### Searching crystals of three elements for a chosen mean nearest-neighbour distance

Among 13 crystals of three elements, one with a mean nearest-neighbour distance of 2.52 Å, within 0.05 Å, is wanted. The calculations are done with LDA in SIESTA, candidate by candidate.

Here are the candidates with their mean atomic mass, which is known in advance.

\begin{tabular}{lr}
\hline
candidate & mean atomic mass (u) \\
\hline
AlIn2N3 (I-4m2) & 49.77 \\
SrHCl (P4/nmm) & 41.36 \\
CsHgCl3 (cubic perovskite) & 87.97 \\
Re2MoO9 (I4/mmm) & 51.03 \\
TaAsCl (P-6m2) & 97.11 \\
VAg4O4 (I-4) & 60.71 \\
InTlBi2 (P4/mmm) & 184.29 \\
NbBO4 (I4\_1/amd) & 27.95 \\
MgTiSe3 (R-3) & 61.82 \\
Ga3SbN2 (I-4m2) & 59.82 \\
Mn4Te3Se (Pm-3m) & 85.19 \\
Ba3SrO4 (Pm-3m) & 70.45 \\
SnPb2Se3 (Immm) & 128.34 \\
\hline
\end{tabular}

Earlier results for crystals of three elements show that those with a higher mean atomic mass mostly have a larger mean nearest-neighbour distance. We use this to guide the choice of the next candidate.

A first calculation for Ga3SbN2 gives 2.12 Å.

The value falls short of the target, so we go to a higher mean atomic mass. For TaAsCl (mean atomic mass 97.11 u), the result is 2.59 Å.

Drawing a straight line through the previous two points, the target should be near a mean atomic mass of 91.56 u. The nearest remaining candidate is CsHgCl3, at 87.97 u, which gives 2.83 Å.

Here the rule of thumb fails: the result for CsHgCl3 lies further from the target. Other things besides the mean atomic mass matter, and we go on. Since the result is above the target, we look for a lower mean atomic mass. MgTiSe3, at 61.82 u, gives 2.54 Å.

This result meets the tolerance, so this crystal is the one we wanted.